Which of these 9 crystals that contain barium has an elastic constant C11 of 149.3 GPa, within 10.0 GPa? The elastic constant C11 is calculated for one candidate at a time with PET-MAD-S 1.6 in UPET 0.3.1.

Here is the volume per atom of each candidate, from earlier calculations.

| candidate | volume per atom (Å³) |
|---|---|
| Ba2ZrHfSe6 (P-3m1) | 28.7 |
| Ba2ZrSnO6 (P4/mmm) | 14.5 |
| Ba2ZnWS6 (Fm-3m) | 22.7 |
| BaHfNCl (R3m) | 19.9 |
| Ba2MgCl6 (P-3m1) | 29.0 |
| BaO (rock salt) | 21.3 |
| BaSrIn6 (Fm-3m) | 29.6 |
| BaZrO3 (cubic perovskite) | 14.8 |
| BaPbCl2F2 (R-3m) | 25.8 |

For crystals that contain barium, the volume per atom and the elastic constant C11 have mostly moved in opposite directions in earlier results. So we pick candidates with that in mind.

For BaPbCl2F2, the first candidate, the calculation gives 52.3 GPa. The last result sits below the target. Next comes BaHfNCl, with its smaller volume per atom of 19.9 Å³, and it gives 150.5 GPa. That fits the target of 149.3 GPa. The crystal is found after two runs.